Among 9 crystals of space group P4/nmm, the workflow seeks one with a volume per atom within 0.70 Å³ of 24.61 Å³, calculating the volume per atom with PBE in VASP for one candidate at a time.

Candidates and their known mean atomic mass:

```
candidate  mean atomic mass (u)
ZrBF                         40
TaPtCl                      137
PrW2I2                      152
CsAg2                       116
MnCuAs                       64
TaHBr2                       85
Cu5Mo                        69
NbSbO                        77
NaH                          12
```

Earlier results for crystals of space group P4/nmm indicate that those with a higher mean atomic mass mostly have a larger volume per atom, and the search uses this.

Starting with NbSbO, the result is 18.65 Å³. Next, with a higher mean atomic mass: CsAg2 (116 u), giving 33.15 Å³. From a straight line through the last two runs, the target lies near a mean atomic mass of 93 u. TaHBr2 (85 u) is nearest among the rest and gives 29.53 Å³. The search ended without a match. Based on the results so far and the search rule, the wanted crystal should have a mean atomic mass between 77 u and 85 u, but no untried candidate falls in that range. The closest result was that of TaHBr2, at 29.53 Å³.